**Crystals of four elements: identification of a crystal with a specified elastic constant C11**

Task: among 11 crystals of four elements, find one with an elastic constant C11 of 90.77 GPa ± 10.00 GPa. Candidates are calculated one by one with LDA in SIESTA. Values of volume per atom for the candidates are known from earlier calculations and are given in the following table.

| candidate | volume per atom (Å³) |
|---|---|
| MgHg2AsP (P3m1) | 20.7 |
| CdAg2GeTe4 (I-42m) | 30.9 |
| K2InAgCl6 (Fm-3m) | 25.7 |
| YSc2InN4 (P4/mmm) | 12.2 |
| CsZn4AsP2 (P4/mmm) | 20.4 |
| ZnCdSn2O4 (P4/mmm) | 13.4 |
| LiIn3P2Te2 (P-4m2) | 27.8 |
| Cs2CdPbI6 (Fm-3m) | 42.6 |
| AlSiPS (P3m1) | 20.5 |
| Ba2GaSbO6 (P4/mmm) | 13.0 |
| Na2Li2SeS (R3m) | 20.1 |

For crystals of four elements, a larger volume per atom has mostly been found together with a lower elastic constant C11 in earlier results. The next candidate was selected on this basis. First run, Cs2CdPbI6: elastic constant C11 50.38 GPa. Since the result is too low, CdAg2GeTe4 follows, its volume per atom being smaller at 30.9 Å³. It gives 62.47 GPa. Too low. Next is LiIn3P2Te2, whose volume per atom is smaller (27.8 Å³). Result: 86.45 GPa. This crystal is the one sought, and the search ends here.